The task is to find the strain along [010] under uniaxial stress at which the transverse strain of Sc2GeTe3Se (Imm2) reaches 0.30 %, within 0.03 %. This is determined by calculations with PET-OMAD-S+D3(BJ) in UPET. Permitted settings for the runs: -3, -1.5, +1.5 and +3 %.

Run 1 at +3 % gives -0.21 %. The current result is too low. Since a crystal that is stretched in one direction usually shrinks across it, the next run uses -1.5 %, on the side this indicates. It gives 0.15 %.

A straight line through the last two runs reaches the target at about -3.4 %. The nearest available setting is -3 %, which gives 0.29 %. This meets the target of 0.30 % within the tolerance, and the search stops here.